For 11 crystals that contain magnesium, the volume per atom is not yet known. The crystal that reaches 26.5 Å³, within 0.7 Å³, is located by calculating the candidates successively with PET-OMat-S in UPET.

The following table gives the mean atomic mass of every candidate, which is available beforehand:

```
candidate    structure  mean atomic mass (u)
Mg7Cd            P-6m2                    35
Mg2ZnHgTe4          Cm                   103
Mg3Hg2Se3S2        R3m                    78
MgMnO2            R-3m                    28
Mg2Ge2Te3Se     P4/mmm                    82
Mg2ZnCd3S6        P2/m                    54
Y3Mg4Sc          Im-3m                    51
MgZn             Fd-3m                    45
Mg2TiO4         spinel                    23
Li2MgIn        Heusler                    38
MgHgSe2           P3m1                    96
```

For crystals that contain magnesium, previous results indicate that the volume per atom is mostly larger where the mean atomic mass is higher. The choice of the next candidate is based on this trend.

The first calculation concerns Mg7Cd, and the result is 22.3 Å³. Being too low, this result points to a crystal with a higher mean atomic mass. The choice falls on Y3Mg4Sc (51 u), which yields 26.4 Å³. Its value lies within the tolerance, and this crystal is accordingly the one that was sought. The search required two runs.